The question is at which share of Ge replaced by Si the ionisation energy of ZnGeCl6 (single layer) reaches 7.590 eV, within 0.005 eV, and PBE calculations in Quantum ESPRESSO 7.5 are used to find it. Keep in mind that the available settings are limited to 0, 33.3, 66.7 and 100 %.

At 33.3 %, the first result is 7.653 eV. That is too high, and since a single run does not show which way to go, a second run was made at 66.7 %, giving 7.605 eV. Since the value moved the right way but fell short, 100 % comes next and gives 7.593 eV. The result is within the tolerance, which ends the search after three runs.